# Which of the crystals that contain tin had the wanted band gap

Among 9 crystals that contain tin, one was sought with a band gap of 3.34 eV, within 0.10 eV. The PBE calculations, run in Quantum ESPRESSO 7.5, took one candidate at a time.

For each candidate, the formation energy was known from previous calculations. These values are collected in the following table.

```
candidate  structure  formation energy (eV/atom)
Sn5Sb             Cm                      0.0338
Ti2Sn3O10   P4_2/mnm                     −2.1251
Si2Ge2SnC         Cm                      0.2984
GeSnSe2       P4/mmm                     −0.2859
Ge3Sn3N8         P-6                      0.1824
MgSnO2          P3m1                     −1.6788
In7Cu4Sn       P-43m                     −0.0149
MgSi2SnO7         C2                     −2.4308
Sn2Bi2O7       Fd-3m                     −1.4087
```

The choice of candidates drew on a pattern seen earlier in crystals that contain tin: where the formation energy was higher, the band gap was mostly smaller. First came GeSnSe2, and its band gap turned out to be 0.00 eV. With the result too low, the next pick was MgSi2SnO7, whose formation energy was lower at −2.4308 eV/atom. It gave 3.30 eV. This crystal met the target, and the search ended there.